# Screening crystals of space group R3 by band gap

Among 11 crystals of space group R3, we look for one with a band gap of 5.4 eV, to within 0.1 eV. Each candidate is calculated in turn, with G0W0@PBE in VASP. The geometries come from an earlier relaxation with LDA.

We start from the known mean atomic mass of each candidate:

```
candidate  mean atomic mass (u)
ScAl2GaO6                  26.5
MgZnSi2O6                  24.2
Li2TaVO6                   34.2
MgZnGe2O6                  33.1
ScGaIn2O6                  44.0
SrSc2TiO6                  32.1
MgHf2ZnO6                  54.3
Sc2AlBiO6                  42.2
Mg2TiGeO6                  26.5
AlGa2InS6                  47.4
Na2TaNbO6                  41.6
```

Among crystals of space group R3, a higher mean atomic mass mostly goes with a smaller band gap, according to earlier results. That helps us pick the next candidate. Starting with ScAl2GaO6, we get 7.0 eV. Since the result is above the target, we pick Li2TaVO6, with a higher mean atomic mass of 34.2 u. Result: 4.0 eV. The last two results, joined by a straight line, suggest a mean atomic mass of about 30.6 u. Nearest among the rest is SrSc2TiO6 with 32.1 u, and it comes out at 5.4 eV. This crystal meets the target, and we stop after three runs.